Task: among 9 crystals of space group R3m, find one with an elastic constant C33 of 131 GPa to within 6 GPa. Candidates are calculated one after another with PET-OMat-S in UPET.

The table below gives the mean nearest-neighbour distance of each candidate, taken from earlier calculations.

```json
[
  {"candidate": "AlGa6P4N3", "mean nearest-neighbour distance (Å)": 2.122},
  {"candidate": "CuBS2", "mean nearest-neighbour distance (Å)": 1.974},
  {"candidate": "MgZnIN", "mean nearest-neighbour distance (Å)": 2.413},
  {"candidate": "Mn2NiAuSb2", "mean nearest-neighbour distance (Å)": 2.591},
  {"candidate": "MgSnAs2", "mean nearest-neighbour distance (Å)": 2.616},
  {"candidate": "In2AsP", "mean nearest-neighbour distance (Å)": 2.607},
  {"candidate": "FeNi2Pt", "mean nearest-neighbour distance (Å)": 2.527},
  {"candidate": "MgZnTeSe", "mean nearest-neighbour distance (Å)": 2.565},
  {"candidate": "Al2SbP", "mean nearest-neighbour distance (Å)": 2.467}
]
```

In earlier results for crystals of space group R3m, those with a larger mean nearest-neighbour distance mostly showed a lower elastic constant C33. So we lean on the mean nearest-neighbour distance when choosing. First candidate: MgZnTeSe, with an elastic constant C33 of 75 GPa. Too low, so we chose MgZnIN, with a smaller mean nearest-neighbour distance of 2.413 Å. It gives 85 GPa. That falls short. Trying a smaller mean nearest-neighbour distance with AlGa6P4N3 (2.122 Å) gives 222 GPa. Search closed after three runs without a hit. Going by the results so far and the rule we used to steer the search, the crystal we want should have a mean nearest-neighbour distance between 2.122 Å and 2.413 Å, but none of the remaining candidates falls in that window. The closest was MgZnIN, at 85 GPa.